# Hunting through crystals of space group C2/m that contain nitrogen for a target Young's modulus

Which of 13 crystals of space group C2/m that contain nitrogen has a Young's modulus of 372.04 GPa, within 6.00 GPa? I calculated the Young's modulus with PET-MAD-S 1.6+D3(BJ) in UPET 0.3.1, one candidate at a time.

Before choosing, it helps to look at the formation energy of the candidates, which earlier calculations have already supplied. The table below gathers them.

```json
[
  {"candidate": "YScN2", "formation energy (eV/atom)": -2.129},
  {"candidate": "Y6AlInN8", "formation energy (eV/atom)": -1.677},
  {"candidate": "Sc4InN5", "formation energy (eV/atom)": -1.845},
  {"candidate": "ScBiN2", "formation energy (eV/atom)": -0.688},
  {"candidate": "Sc5AlN6", "formation energy (eV/atom)": -2.139},
  {"candidate": "Y2Sc2InN5", "formation energy (eV/atom)": -1.725},
  {"candidate": "Sr2NbInN4", "formation energy (eV/atom)": -0.896},
  {"candidate": "Sc5In2N7", "formation energy (eV/atom)": -1.649},
  {"candidate": "Y6AlGaN8", "formation energy (eV/atom)": -1.675},
  {"candidate": "YSc5N6", "formation energy (eV/atom)": -2.237},
  {"candidate": "ScInN2", "formation energy (eV/atom)": -1.149},
  {"candidate": "Y6ScAlN8", "formation energy (eV/atom)": -1.921},
  {"candidate": "Sr2InSbN4", "formation energy (eV/atom)": -0.436}
]
```

To pick the next candidate, I leaned on a pattern seen in earlier results for crystals of space group C2/m that contain nitrogen: where the formation energy is higher, the Young's modulus is mostly lower.

First up is Sr2InSbN4, with a Young's modulus of 196.34 GPa. Since the value is too low, I chose YScN2, with a formation energy of -2.129 eV/atom, which is lower. The result is 323.58 GPa. That is too low, so next comes a crystal with a lower formation energy: YSc5N6, with -2.237 eV/atom. It gives 375.74 GPa. This is the crystal I was looking for, and the search ends after three runs.